Matching a required density within a set of crystals of space group P3m1

From 11 crystals of space group P3m1, a crystal is to be identified whose density is 4.7 g/cm³, within 0.1 g/cm³. The density is obtained one candidate at a time from PET-OMat-S calculations in UPET 0.3.1. The mean atomic mass is known for every candidate and is given in the following table.

\begin{tabular}{lr}
\hline
candidate & mean atomic mass (u) \\
\hline
Zn5HgTeSe5 & 87.50 \\
GaB5As3P3 & 36.79 \\
Ga2SbP & 73.05 \\
Al2SbAs & 62.66 \\
Mg3Zn5SeS7 & 43.95 \\
Mg2Cd2HgS5 & 63.43 \\
HfWSi & 130.14 \\
Si3Ge2C5 & 28.96 \\
PdTeSe & 104.33 \\
In3SbP2 & 88.03 \\
ScAl3Ga2N6 & 29.12 \\
\hline
\end{tabular}

Among crystals of space group P3m1, a higher mean atomic mass has in earlier results mostly gone with a higher density, and the search is guided accordingly.

For Si3Ge2C5, the first candidate, the calculation gives 4.3 g/cm³.

As the value falls short of the target, the next candidate should have a higher mean atomic mass. This is GaB5As3P3, at 36.79 u, which gives 4.3 g/cm³.

The result lies below the target. The next choice is therefore Al2SbAs, whose mean atomic mass of 62.66 u is higher. Its result is 3.9 g/cm³.

For Al2SbAs, the result moved in the wrong direction, which shows that the mean atomic mass is not the sole guide. The search is continued. As the value falls short of the target, the next candidate should have a higher mean atomic mass. This is Mg2Cd2HgS5, at 63.43 u, which gives 4.2 g/cm³.

To raise the result, the search moves to a higher mean atomic mass: Ga2SbP, with 73.05 u, gives 4.8 g/cm³.

This crystal therefore satisfies the condition, and the search ends after five runs.